Our question is this: which biaxial strain in the (100) plane brings the volume per atom of SiGe3O8 (Cmmm) to 9.500 Å³, to within 0.020 Å³? To find out, we run calculations with PET-OMat-S in UPET. One practical point before we go on: calculations can be done only at 0, +0.5, +1 and +1.5 %.

Our first run is at 0 %. It gives 9.308 Å³. Our result is too low, so we need to move the setting. We know that stretching a crystal usually gives it more volume. That points us to +1 %, which gives 9.464 Å³. That was the right direction, but we are still short of the target. Going on to +1.5 % gives 9.542 Å³. The settings +1 % and +1.5 % are neighbours, and the target of 9.500 Å³ lies between their results, but neither result is within the tolerance. The closest is +1 %, with 9.464 Å³. A straight line between the two results reaches the target at about +1.23 %.